**Adjustment of strain along [001] under uniaxial stress for a prescribed density of ZrHfC2 (P4/mmm)**

At which strain along [001] under uniaxial stress does the density of ZrHfC2 (P4/mmm) reach 9.45 g/cm³, within 0.01 g/cm³? This is determined by calculations with PBE in Quantum ESPRESSO. No settings other than -0.5, 0, +0.5 and +1 % were considered in the calculations.

A first run is made at 0 %. It gives 9.51 g/cm³.
The next run used +1 %, which gave 9.45 g/cm³. This setting was chosen on the side indicated by physics, since stretching a crystal usually lowers its density and the preceding value was too high.
The deviation from the target is within the tolerance. The search was therefore closed.